Calculations with PBEsol in Quantum ESPRESSO 7.5 were used to determine the biaxial strain in the (001) plane at which the density of BaSe (rock salt) reaches 5.03 g/cm³, within 0.01 g/cm³. No settings other than -0.75, 0, +0.75 and +1.5 % were considered in the calculations.

The first run, at 0 %, gives 5.09 g/cm³. The next run used +1.5 %, which gave 4.97 g/cm³. This setting was chosen on the side indicated by physics, since stretching a crystal usually lowers its density and the preceding value was too high. The last two runs, joined by a straight line, place the target at about +0.75 %. At +0.75 %, the nearest setting available, 5.03 g/cm³ is obtained. The deviation from the target is within the tolerance. The search was therefore closed.

A complete record of the runs, arranged in the order in which they were made, is given in the table below.

```json
[
  {"strain (%)": 0, "density (g/cm³)": 5.09},
  {"strain (%)": 1.5, "density (g/cm³)": 4.97},
  {"strain (%)": 0.75, "density (g/cm³)": 5.03}
]
```